The aim of this search is to find which of 13 crystals that contain indium has a density of 6.540 g/cm³, within 0.300 g/cm³. The density is calculated for one candidate at a time with PBE in VASP.

For all candidates the mean atomic mass is available in advance. The values are as follows.

```
candidate           mean atomic mass (u)
AlIn3O6 (R32)                         47
LiInCdNi (F-43m)                      73
AlIn4SbAs5P (Cm)                      84
ZnInPt6 (P4/mmm)                     169
Ga3In4P7 (R3m)                        63
In2Ni (I4/mmm)                        96
Al2GaIn4As7 (R3m)                     79
BaIn2SbP (P6_3mc)                    104
Ba2VInO6 (P4/mmm)                     54
In2AgAuPd2 (P-6m2)                   125
InAg2Sn (P-6m2)                      112
InNi6Bi (Pmm2)                        84
In2SeS2 (C2)                          75
```

Within crystals that contain indium, earlier results suggest that the density is mostly higher where the mean atomic mass is higher. The candidates are chosen with this in mind.

The search started from InNi6Bi, for which the calculated density is 10.333 g/cm³.

The result lies above the target. Accordingly, Ba2VInO6 was selected, whose mean atomic mass of 54 u is lower. Its calculation yielded 6.296 g/cm³.

This crystal meets the requirement, and the search is accordingly closed.